The uniaxial strain along z at which the energy above the undeformed crystal of BaZrO3 (cubic perovskite) reaches 1.9 meV/atom, within 0.7 meV/atom, was determined by calculations with PBEsol in the unnamed code. The answer has to be looked for among -3, -2.4, -1.8, -1.2 and -0.6 %, since runs are possible at these settings only.

The search was started at -2.4 %, where 9.2 meV/atom was obtained. The run so far gave a value that is too high, and the energy rises as the crystal is deformed further. This points towards -1.8 %, which was run next and gave 5.0 meV/atom.

This moved toward the target but not far enough, and the next run was made further on, at -1.2 %. It gave 2.2 meV/atom. The target of 1.9 meV/atom is met within the tolerance, so no further runs were needed.